**Screening crystals that contain barium for a target formation energy**

Using r2SCAN+D3(BJ) in the unnamed code, we calculate the formation energy of one candidate after another from 12 crystals that contain barium until one comes within 0.0800 eV/atom of -2.9785 eV/atom. Earlier calculations give the volume per atom for every candidate, as set out in the following table.

```
candidate   structure  volume per atom (Å³)
BaWS4          I4_1/a                  28.2
BaSrZrPdO6      F-43m                  13.3
BaSrHfTiO6       Pmm2                  13.3
BaCaAlRuO6      F-43m                  11.5
BaSr5O6         P-62m                  17.3
BaTiS4           C2/c                  27.4
BaCaZr2O6        Imm2                  13.9
Ba3MoO6          C2/m                  16.7
Ba2HfSe4       I4/mmm                  30.8
BaCaZr2O6      P4/mmm                  14.3
BaSr3O8          Immm                  14.5
Ba3SrNb2O9      P-3m1                  15.5
```

The choice is guided by earlier results for crystals that contain barium, in which those with a larger volume per atom mostly have a higher formation energy as well.

The first candidate is BaTiS4, whose formation energy comes out as -1.6027 eV/atom. As the result lies above the target, the next choice is Ba3SrNb2O9, with a smaller volume per atom of 15.5 Å³. It gives -3.2180 eV/atom. Assuming a straight line through the last two results gives an estimated volume per atom of 17.3 Å³. Of the candidates still open, BaSr5O6, with 17.3 Å³, is closest. It gives -2.9245 eV/atom. The result fits the target, so this is the crystal in question. In all, three runs were made.